Which biaxial strain in the (001) plane gives Fe2Ni2Pd3Pt (Pmm2) a density of 11.86 g/cm³ within 0.01 g/cm³? Calculations with EAM in LAMMPS answer this. No settings other than -0.8, 0, +0.8 and +1.6 % can be run.

The first run, at +1.6 %, gives 11.71 g/cm³. The value so far is too low. Since stretching a crystal usually lowers its density, the next run uses 0 %, which gives 11.80 g/cm³. By a linear estimate, the target lies at about -1.07 %. The next run uses -0.8 %, the nearest available, and gives 11.86 g/cm³. This is within the tolerance, so the search ends after three runs.